## Finding the share of Br replaced by Cl at which CdGeBr6 (single layer) reaches a target mean nearest-neighbour distance

This section seeks the share of Br replaced by Cl that brings the mean nearest-neighbour distance of CdGeBr6 (single layer) to 2.367 Å, within 0.009 Å. The calculations are done with PBEsol in GPAW. Within this work, runs are possible at 0, 33.3, 66.7, 83.3 and 100 % and at no other settings.

The first run, at 33.3 %, gives 2.448 Å.
Since the value is too high and one run alone cannot show the direction, a second run follows at 66.7 %, giving 2.397 Å.
A straight line through the last two runs reaches the target at about 86 %. The nearest available setting is 83.3 %, and it gives 2.372 Å.
The tolerance is satisfied at this point, which concludes the search.